# The share of Mg replaced by Cu at which MgO (rock salt) reaches a given density of states near the Fermi level

At which share of Mg replaced by Cu does the density of states near the Fermi level of MgO (rock salt) reach 0.365 states/eV per atom, within 0.030 states/eV per atom? Calculations with r2SCAN-L in VASP answer this. Only a discrete set of settings can be examined here, namely 25, 50, 75 and 100 %.

We begin at 100 % and obtain 0.765 states/eV per atom. A value that is too high at the very edge of the range leaves only one side to search. Of the settings on that side, 50 % comes next. It gives 0.360 states/eV per atom. With this result inside the tolerance, the search is complete. It took two runs. For completeness, interpolation between the runs gives about 50.6 % for exactly 0.365 states/eV per atom.